MgS (rock salt): setting the static permittivity by biaxial strain in the (001) plane

For MgS (rock salt), we search for the biaxial strain in the (001) plane that gives a static permittivity of 14.6, with a tolerance of 0.2. The calculations use PBEsol in VASP. The settings we are able to run are -2, -1, 0, +1 and +2 %, and no others.

Our starting point is -2 %, with a result of 13.9.

The first run used the setting at one end of the range, and its result was too low. That leaves only the settings on one side, so the next run uses 0 %, which gives 14.6.

The result lies within the tolerance, which completes the search.